In this exercise we look among 12 crystals that contain arsenic for one with a minimum direct gap of 0.790 eV, within 0.060 eV. The minimum direct gap is calculated for one candidate at a time with optB86b-vdW in VASP 6.6.1. The crystal structures used here had been relaxed beforehand with r2SCAN. To guide the choice, the table below lists the mean atomic mass of each candidate, which is already known.

| candidate | structure | mean atomic mass (u) |
|---|---|---|
| Al2BAsP2 | I-4m2 | 34 |
| Al5GaAs6 | P3m1 | 55 |
| LiAsO3 | R-3 | 26 |
| TaNb2AsO10 | Pm | 43 |
| Ga3AlAs4 | I-42m | 67 |
| AlGa2SbAs2 | Imm2 | 73 |
| Ga3AsP2 | P3m1 | 58 |
| Al3In2As3P2 | R3m | 60 |
| Al3As2P | Cmc2_1 | 44 |
| Al2In3As5 | R3m | 77 |
| Al3Ga5As8 | Cm | 64 |
| B6AsN5 | Cm | 17 |

Earlier results for crystals that contain arsenic show that those with a higher mean atomic mass mostly have a smaller minimum direct gap, and we use this to guide the choice of candidates. The calculation for Al2In3As5, our first candidate, yields 0.177 eV. The result lies below the target. Following the rule of thumb, we pick a crystal whose mean atomic mass is lower, namely Ga3AlAs4 (67 u), and obtain 0.774 eV. The search among the crystals is complete, since this one meets the target of 0.790 eV.